Here the question is which of 9 crystals of space group P6_222 reaches a minimum direct gap of 7.2 eV, give or take 0.2 eV. The minimum direct gap is computed for one candidate at a time, with r2SCAN in the unnamed plane-wave code. The volume per atom of each candidate is known from earlier calculations and is listed in the table below.

| candidate | volume per atom (Å³) |
|---|---|
| TiO2 | 19.686 |
| GeS2 | 29.178 |
| CO2 | 8.023 |
| SiO2 | 13.647 |
| MoSn2 | 19.463 |
| SnO2 | 22.727 |
| MoSi2 | 13.299 |
| GeO2 | 16.332 |
| GeSe2 | 34.696 |

Among crystals of space group P6_222, a larger volume per atom has mostly gone with a smaller minimum direct gap in earlier results. This guides which candidate to try next.

The first candidate is SiO2, and its minimum direct gap comes out as 6.5 eV.

The result is too low. Going to a smaller volume per atom leads us to MoSi2 (volume per atom 13.299 Å³), with a result of 0.7 eV.

Contrary to the rule of thumb, MoSi2 takes us away from the target. More than the volume per atom is at play, so the search continues. Because the last result is too low, the next choice is CO2, a crystal with a smaller volume per atom (8.023 Å³). It gives 7.2 eV.

This crystal meets the target within the tolerance, and no further candidates need to be checked.